**A crystal with the wanted density, picked from crystals that contain vanadium**

Which of these 8 crystals that contain vanadium has a density of 6.701 g/cm³, give or take 0.050 g/cm³? We work through them one by one with PBEsol runs in CP2K 2026.2.

For guidance, the mean atomic mass of each candidate, already known:

| candidate | structure | mean atomic mass (u) |
|---|---|---|
| V5CrSi2 | P-4m2 | 45.4 |
| VCoNiRuSi8 | Cm | 41.2 |
| Ti3V2WSi2 | Pm | 60.7 |
| Ba2VGaO6 | Fm-3m | 49.1 |
| VGe2 | P6_222 | 65.4 |
| VAgO3 | Fd-3m | 41.4 |
| V2C | CdI2 type | 38.0 |
| NbVO4 | P-4m2 | 34.6 |

Among crystals that contain vanadium, a higher mean atomic mass mostly goes with a higher density in earlier results. We use that to guide the choice.

VAgO3 goes first and gives 5.726 g/cm³. Too low, so we chose Ti3V2WSi2, with a higher mean atomic mass of 60.7 u. It gives 6.960 g/cm³. Since the value exceeds the target, the next candidate is Ba2VGaO6, whose mean atomic mass is lower at 49.1 u. Its result is 6.568 g/cm³. Wrapping up the search here. None of the candidates we haven't tried has a mean atomic mass between 49.1 u and 60.7 u, which is where the results so far and the guiding rule say the wanted crystal should be. Ba2VGaO6 came closest with 6.568 g/cm³.